Which of 10 crystals that contain strontium has a formation energy of −2.6355 eV/atom, within 0.1000 eV/atom? The formation energy is calculated one candidate at a time with r2SCAN in VASP.

The following table gives the mean nearest-neighbour distance of every candidate. The values come from earlier calculations.

```
candidate   structure  mean nearest-neighbour distance (Å)
SrPd2As2       I4/mmm                                2.716
Sr3Zr2O7       I4/mmm                                2.202
Sr2TaInO6        I4/m                                2.126
BaSrZrSnO6        I-4                                2.203
SrCa2SbN       P4/mmm                                2.676
SrAl2Ga2        P-3m1                                2.709
BaSrNb2O6       Fm-3m                                2.204
SrZr2PbO6        Pmm2                                2.156
SrSn2Sb2        P-3m1                                3.068
SrHBr          P4/nmm                                2.750
```

Earlier results for crystals that contain strontium show that those with a larger mean nearest-neighbour distance mostly have a higher formation energy. This guides the choice.

The search begins with SrSn2Sb2. The calculated formation energy is −0.3200 eV/atom. The value is above the target, so we pick a smaller mean nearest-neighbour distance. BaSrNb2O6 has 2.204 Å and gives −3.1555 eV/atom. To bring the value up, a crystal with a larger mean nearest-neighbour distance is chosen. This is SrCa2SbN (2.676 Å), which gives −1.2285 eV/atom. The search stopped after three runs. According to the results and the search rule, the wanted mean nearest-neighbour distance lies between 2.204 Å and 2.676 Å. No untried candidate has a mean nearest-neighbour distance in this range. The closest result was −3.1555 eV/atom, for BaSrNb2O6.